# Finding the biaxial strain in the (001) plane at which CuPbO2 (P4/nmm) attains a chosen in-plane stress

This section concerns the biaxial strain in the (001) plane needed for the in-plane stress of CuPbO2 (P4/nmm) to reach -2.0 GPa, within a tolerance of 0.4 GPa. I ran rev-vdW-DF2 calculations in VASP 6.6.1 at successive settings. Calculations can be carried out only at the following settings: -1.6, -0.8, +0.8 and +1.6 %.

My first run used +0.8 % and gave a value of 1.8 GPa. The value obtained so far was too high. Since more stretching needs more tensile stress, I chose -1.6 % as the next setting, which gave -4.0 GPa. From a linear estimate through the last two points, the target should lie at roughly -0.77 %. I chose -0.8 % as the nearest available setting, which gave -1.9 GPa. With this value inside the tolerance, I stopped the search after three runs in total.